Calculations with PBE, performed in VASP, are used to determine the thickness of a film with (110) faces at which WSiGe (I4mm) attains a density of states near the Fermi level of 0.91 states/eV per atom, within 0.02 states/eV per atom. Structural relaxation preceded these calculations and was performed with PBEsol. Results may be obtained at 4.6, 9.2, 13.8 and 18.4 Å, but not at intermediate or other settings.

The first run, at 18.4 Å, gives 0.48 states/eV per atom.

The value from the first run was too low, and that run already used an extreme setting. So the search can only go one way. 9.2 Å comes next and gives 0.59 states/eV per atom.

The change was in the right direction but insufficient. Continuing to 4.6 Å gives 0.91 states/eV per atom.

This satisfies the tolerance. In total the search comprised three runs.